## Finding the share of Te replaced by Se that gives BiSb3Te6 (single layer) the mean nearest-neighbour distance I want

Which share of Te replaced by Se brings the mean nearest-neighbour distance of BiSb3Te6 (single layer) to 2.94 Å, within 0.01 Å, can be answered with PBEsol calculations in VASP, and that is what was done here. Keep in mind that the available settings are limited to 0, 16.7, 66.7, 83.3 and 100 %.

Starting at 66.7 %, the calculation yields 2.85 Å. That is too low, and since a single run does not show which way to go, a second run was made at 83.3 %, giving 2.82 Å. Drawing a straight line through the two most recent points puts the target near 17 %, so the next run is at 16.7 %, the closest setting available, and it yields 2.94 Å. The result is within the tolerance, which ends the search after three runs.